The strain along [0001] under uniaxial stress is sought at which AlH3 (R-3c) has a volume per atom of 8.48 Å³, with a tolerance of 0.01 Å³. Calculations with PBE in VASP decide the question. The set of permitted settings is restricted to -2, -1, 0, +1 and +2 %.

Run 1: at 0 %, result 8.55 Å³.
The setting -1 % is chosen next, since the value so far is too high and stretching a crystal usually gives it more volume. The calculation at -1 % gives 8.51 Å³.
The linear estimate based on the last two runs is -1.7 %. At -2 %, the nearest setting available, the result is 8.48 Å³.
With this result the target of 8.48 Å³ is reached within the tolerance, and the search stops.